The question is which of 9 crystals of space group P6/mmm that contain nitrogen has a density of 6.0 g/cm³, to within 0.1 g/cm³. We answer it with PBE calculations in VASP 6.6.1, one candidate at a time. Each candidate's mean atomic mass, known in advance, appears in the table below.

```
candidate	mean atomic mass (u)
ScSb2N3	55.08
Ge4N	60.91
Ta2NbN3	82.80
Zn2GeN2	46.28
Zn2SiN2	37.37
MgSn4N	85.53
Ti2BN3	24.76
MgSi2N	23.62
Zn2SnN2	55.50
```

We rely on earlier results for crystals of space group P6/mmm that contain nitrogen, in which a higher mean atomic mass mostly accompanies a higher density, to select among the candidates.

Starting with MgSi2N, we find a density of 2.2 g/cm³. To bring the value up, we select ScSb2N3, whose mean atomic mass of 55.08 u is higher, and obtain 6.0 g/cm³. This crystal is the one sought, and the search ends.